I tried to identify which of 12 crystals of space group C2 that contain oxygen has a minimum direct gap matching 4.706 eV within 0.100 eV. For this I ran PBEsol calculations in the unnamed code, one candidate at a time. From earlier calculations, I already knew the formation energy of each candidate. These values are listed here:

| candidate | formation energy (eV/atom) |
|---|---|
| Si3GeO8 | -2.55 |
| Rb2Ag2SiGeO6 | -1.55 |
| Zr2SnO6 | -2.54 |
| Mg2Cd3Sn3O8 | -1.42 |
| Li4TiCO6 | -2.23 |
| Si2SnO6 | -2.34 |
| Si3CO8 | -2.35 |
| Ti2SnO6 | -2.45 |
| SnC3O8 | -1.10 |
| Ge3CO8 | -1.48 |
| SnSiO4 | -2.07 |
| Sn3CO8 | -1.43 |

I chose the next candidate based on earlier results for crystals of space group C2 that contain oxygen, where a higher formation energy usually comes with a smaller minimum direct gap.

My first calculation was for Sn3CO8, with a result of 1.785 eV. This was too low, so I chose a crystal with a lower formation energy next: Zr2SnO6, whose formation energy is -2.54 eV/atom. It gave 3.842 eV. Because the result was too low, I looked for a lower formation energy and chose Si3GeO8 at -2.55 eV/atom. I got 4.762 eV. This crystal is the one I was looking for, so the search ended there.